At which biaxial strain in the (0001) plane does CsKBr2 (P-3m1) have a density of 3.248 g/cm³, to within 0.005 g/cm³? We address this with r2SCAN calculations in VASP 6.6.1. The set of possible settings was limited to -0.75, 0, +0.75 and +1.5 %.

The starting point is 0 %. It gives 3.279 g/cm³. The value obtained so far is too high. Since stretching a crystal usually lowers its density, the search moves to +1.5 %. This run gives 3.217 g/cm³.

By a linear estimate, the target lies at roughly +0.75 %. The run is made at +0.75 %, the nearest available setting. It returns 3.247 g/cm³. This is close enough to the target value of 3.248 g/cm³. The search therefore ends.